For Ba2GeTe2Se2 (P2_1/m), we look for the share of Te replaced by S at which the band gap comes to 2.190 eV within 0.050 eV. All runs use r2SCAN and are done in GPAW. Runs can be done at 0, 25, 50, 75 and 100 %, but not at any setting in between or beyond.

We start at 25 % and get 1.406 eV. That is too low, and one run does not show which way to go, so a second run is made at 50 %. It gives 1.559 eV. The direction was right, but the step fell short. Continuing to 75 % gives 1.878 eV. A linear estimate from the last two runs points to about 99 %. We use 100 %, the nearest setting we can run, and obtain 2.221 eV. That is close enough to the target of 2.190 eV, so the search ends after four runs.

The following table gathers the runs above, listed in the sequence in which they were performed.

<table>
<tr><th>share replaced (%)</th><th>band gap (eV)</th></tr>
<tr><td>25</td><td>1.406</td></tr>
<tr><td>50</td><td>1.559</td></tr>
<tr><td>75</td><td>1.878</td></tr>
<tr><td>100</td><td>2.221</td></tr>
</table>